### A search among crystals that contain aluminium for a crystal with a given effective hole mass

The question is which of 10 crystals that contain aluminium has an effective hole mass of 1.586 mₑ, within 0.040 mₑ. We calculate the effective hole mass for one candidate at a time, with LDA in GPAW 26.7.0. We took the crystal structures from an earlier relaxation with PBE+D3(BJ). Previous calculations provide the band gap of all candidates, and we summarise them in the table that follows.

| candidate | structure | band gap (eV) |
|---|---|---|
| Al2SeS | P-6m2 | 1.1 |
| Al2GaIn3Se6 | Cm | 0.9 |
| YAlO3 | P3m1 | 2.8 |
| AlGaCl6 | C2 | 3.5 |
| AlGa2In3Se6 | Cm | 0.8 |
| AlB3P2N2 | Pmm2 | 0.5 |
| AlGa4In3S8 | P3m1 | 1.0 |
| LiAlBr4 | Cmmm | 2.1 |
| Al2Ga5InS8 | P3m1 | 1.1 |
| AlGaB2N4 | P-6m2 | 2.1 |

For crystals that contain aluminium, earlier results indicate that the effective hole mass is mostly larger when the band gap is larger. The next candidate is chosen with this in mind.

The first calculation, for AlGa4In3S8, gives 0.337 mₑ. We are below the target and go to a larger band gap: the calculation for AlGaCl6, with a band gap of 3.5 eV, yields 1.607 mₑ. This value matches the target of 1.586 mₑ, so the crystal is the one sought, and we stop here.